The aim here is to find the biaxial strain in the (001) plane at which the volume per atom of Ti4CoNi3Si4 (Pm) reaches 12.92 Å³, within 0.03 Å³. The calculations use MACE-MPA-0 in MACE 0.3.16. Only the settings -2, -1, 0, +1 and +2 % were available for the calculations.

At 0 %, the first calculation gives 13.22 Å³. The value so far is too high. Since stretching a crystal usually gives it more volume, the next setting should lie on the side that corrects this, so we try -1 %, which gives 13.08 Å³. From the last two runs, a linear estimate gives about -2.1 %. We take the nearest available setting, -2 %, and obtain 12.94 Å³. This run, at -2 %, gives 12.94 Å³ and meets the target, so we stop after three runs.